This section seeks the pressure at which NaScHf2O6 (I-42m) attains a minimum direct gap of 3.198 eV, to within 0.010 eV, using optB86b-vdW as implemented in VASP. The calculations start from crystal structures that had already been relaxed with PBE. Calculations are available only at 0, 4, 8 and 16 GPa, so the answer can be given only in terms of these settings.

A first calculation at 16 GPa gives a value of 3.354 eV. The opening run used a setting at the limit of the range, and its value turned out to be too high. This left only one side of the range open, so the search moved on to 8 GPa, where the value was 3.275 eV. A linear estimate based on the last two runs puts the target near 0.2 GPa. Since the closest setting available is 0 GPa, the run is made there, with a result of 3.159 eV. Drawing a straight line through the two most recent runs places the target at roughly 2.7 GPa, so the next run is made at the nearest available setting, 4 GPa, and gives 3.228 eV. Since the target of 3.198 eV falls between the results at 0 GPa and 4 GPa, two adjacent settings, and neither is within the tolerance, the search concludes without a match. The nearer of the two is 4 GPa, which gave 3.228 eV, and a linear interpolation suggests that the target would be reached near 2.3 GPa.

All of the calculations mentioned in this section are gathered in the following table, which preserves the order in which they were made.

| pressure (GPa) | minimum direct gap (eV) |
|---|---|
| 16 | 3.354 |
| 8 | 3.275 |
| 0 | 3.159 |
| 4 | 3.228 |